Which of 10 crystals of space group R3 has a formation energy of -1.67 eV/atom, within 0.08 eV/atom? Calculations with PBE in SIESTA 5.4.2, one candidate at a time, can find out. As a starting point, here is the volume per atom of each candidate from earlier calculations.

```
candidate   volume per atom (Å³)
CaTiSb2S6                   24.2
Co3PdSi4                    11.8
Ti2CrNiO6                   10.2
Co3IrSi3Ge                  12.0
Co3NiSi4                    11.1
Co3PtSi4                    11.9
LaFeBi2O6                   15.5
ScAlGa2O6                   10.3
TiAl3O6                      9.4
Co6PdPtSi8                  11.9
```

Earlier results for crystals of space group R3 show that those with a larger volume per atom mostly have a higher formation energy as well, which helps guide the choice. First up is ScAlGa2O6, with a result of -2.53 eV/atom. To bring the value up, a crystal with a larger volume per atom is chosen: LaFeBi2O6, at 15.5 Å³. It gives -1.71 eV/atom. This is the crystal the search was looking for, found after two runs.